Screening crystals of three elements by volume per atom

There are 14 crystals of three elements to choose from. We want one with a volume per atom of 31.230 Å³, give or take 0.900 Å³. We calculate one candidate at a time with rev-vdW-DF2 in Quantum ESPRESSO.

We already know the mean atomic mass for all candidates. The table shows these values.

\begin{tabular}{lrr}
\hline
candidate & structure & mean atomic mass (u) \\
\hline
SnPbI6 & R3 & 136 \\
CdGe2Cl6 & P-3m1 & 52 \\
SnPbBr4 & C2/m & 108 \\
Mo2Te3Se & P3m1 & 109 \\
GaBN2 & Pmm2 & 27 \\
TaMo3Te8 & P-6m2 & 124 \\
Sb4Te5Se & Cm & 120 \\
NiPb2N2 & I4/mmm & 100 \\
In2SeS & P-3m1 & 85 \\
Si3PbC & C2/m & 61 \\
GeBiTe3 & R-3 & 133 \\
HfWS4 & P-6m2 & 82 \\
PbTiO3 & P4mm & 61 \\
Ga2TeSe & R3m & 87 \\
\hline
\end{tabular}

I used a trend from earlier results for crystals of three elements. In these, a higher mean atomic mass mostly comes with a larger volume per atom. The first candidate is GaBN2. Its volume per atom comes out as 11.365 Å³. This is too low. So we pick a crystal with a higher mean atomic mass: NiPb2N2, with 100 u. It gives 17.443 Å³. That value is too low. We move to a higher mean atomic mass and take SnPbI6, whose mean atomic mass is 136 u. The result is 41.294 Å³. We draw a straight line through the last two results. It meets the target at a mean atomic mass of about 121 u. The nearest remaining crystal is Sb4Te5Se (120 u). Its result is 31.815 Å³. This is within the tolerance of the target. So this is the crystal we were looking for.